Here is the question. At which strain along [0001] under uniaxial stress does the transverse strain of ZrCu2P2 (P-3m1) reach -0.622 %, within 0.060 %? We answer it with LDA calculations in CP2K 2026.2. The catch is that runs exist for -2.4, -1.2, +1.2 and +2.4 % and for nothing in between.

The search begins at -1.2 %, which gives 0.336 %.

The value came out too high. What we know is that a crystal that is stretched in one direction usually shrinks across it. So +2.4 % is the sensible next step. It gives -0.614 %. That result falls inside the tolerance. The search ends here, with two runs in total.